The question here is at which strain along [11-20] under uniaxial stress the volume per atom of SiSn (P-3m1) reaches 26.839 Å³, within 0.030 Å³. It is answered with r2SCAN calculations in VASP 6.6.1. For this question the available runs cover -2, -1, 0, +1 and +2 % only.

The opening run is made at 0 % and comes out at 27.143 Å³.

So far the result is too high. It is known that stretching a crystal usually gives it more volume, so -1 % is the natural next step, and it gives 26.983 Å³.

Taking a straight line through the previous two runs, the target falls at about -1.9 %, and the closest setting that can be used, -2 %, produces 26.820 Å³.

With this the result falls inside the tolerance, so no further runs are needed.